### Search among crystals of space group Pmm2 for a given maximum zone-centre phonon frequency without LO shift

Of 10 crystals of space group Pmm2, one is sought whose maximum zone-centre phonon frequency without LO shift comes to 874.64 cm⁻¹, within 20.00 cm⁻¹. Each candidate is calculated in turn with GFN1-xTB in tblite.

For each candidate, the mean atomic mass is already available:

\begin{tabular}{lr}
\hline
candidate & mean atomic mass (u) \\
\hline
In3As2P & 87.5 \\
Si3Ge3PbC & 65.2 \\
Al3Ga3As2P4 & 47.0 \\
AlGa5As4P2 & 61.4 \\
Ga4SbAsP2 & 67.2 \\
Al6AsP5 & 32.6 \\
SiGe7 & 67.1 \\
Al3BAs2P2 & 37.9 \\
B4P3N & 18.8 \\
TiW2MoS8 & 64.0 \\
\hline
\end{tabular}

Earlier results for crystals of space group Pmm2 show that those with a higher mean atomic mass mostly have a lower maximum zone-centre phonon frequency without LO shift. This guides the choice among the candidates.

1. The search starts with Ga4SbAsP2, which gives 310.77 cm⁻¹.
2. The value is too low. With a lower mean atomic mass of 18.8 u, B4P3N is next and gives 869.98 cm⁻¹.

The result lies within the tolerance, so this crystal is the one sought. The search took two runs.